Hf2InC (P6_3/mmc): surface energy controlled by thickness of a film with (10-10) faces

At which thickness of a film with (10-10) faces does Hf2InC (P6_3/mmc) attain a surface energy of 2.350 J/m², to within 0.003 J/m²? This was determined from PBE calculations performed with the unnamed code. Calculations are available only at the following settings: 5.8, 8.6, 11.5 and 14.4 Å.

At 11.5 Å, the calculation gives 2.344 J/m². The result is too low. Because one run does not reveal the trend, a further calculation at 8.6 Å was carried out, giving 2.298 J/m². Since the last step increased the deviation, we turned to the other side, at 14.4 Å, which gives 2.352 J/m². This agrees with the target of 2.350 J/m² within the tolerance, and the search ends after three runs.

The complete set of runs is given in the following table, ordered as they were performed.

```
thickness (Å)	surface energy (J/m²)
11.5	2.344
8.6	2.298
14.4	2.352
```